Which of 11 crystals of space group R3m has a minimum optical phonon frequency of 25.2 cm⁻¹, within 0.7 cm⁻¹? The minimum optical phonon frequency is calculated with GFN1-xTB in tblite 0.8.0, one candidate at a time.

The volume per atom of each candidate is known from earlier calculations and is listed in the following table.

```
candidate	volume per atom (Å³)
AlIn4P5	25.423
CuAgCl2	23.708
AlGa3InP5	22.795
Si4Ge5Sn	24.003
AlGa3TlAs5	25.415
Al2Ga5As5P2	22.921
Ga5As4N	21.711
Al4GaAs5	22.142
Si5Sn3	25.771
AlGa4SbAs4	24.542
Si7Ge3	22.573
```

Earlier results for crystals of space group R3m show that a larger volume per atom mostly goes with a lower minimum optical phonon frequency. This is used to guide the choice of candidates.

Starting with Si4Ge5Sn, the result is 32.4 cm⁻¹. As the value lies above the target, AlGa3TlAs5 is selected, having a larger volume per atom of 25.415 Å³. It gives 21.3 cm⁻¹. A straight line through the last two results puts the target at a volume per atom of about 24.919 Å³. Of the remaining candidates, AlGa4SbAs4 comes nearest (24.542 Å³) and gives 24.8 cm⁻¹. The target, 25.2 cm⁻¹, is met by this crystal, which is therefore the one sought.